Setting the density of Na2Zn2SeC (P4mm) by adjusting the strain along [001] under uniaxial stress

I want the strain along [001] under uniaxial stress at which Na2Zn2SeC (P4mm) has a density of 4.083 g/cm³, to within 0.010 g/cm³. To find it, I run PET-OMat-S calculations in UPET. I can only carry out calculations at -2.4, -1.2, 0, +1.2 and +2.4 % and at no other setting.

I start at 0 %, which gives 4.048 g/cm³. So far the value is too low. From physics, stretching a crystal usually lowers its density. I therefore continue with -1.2 %, and the result is 4.089 g/cm³. With this I have met the target of 4.083 g/cm³ after two runs.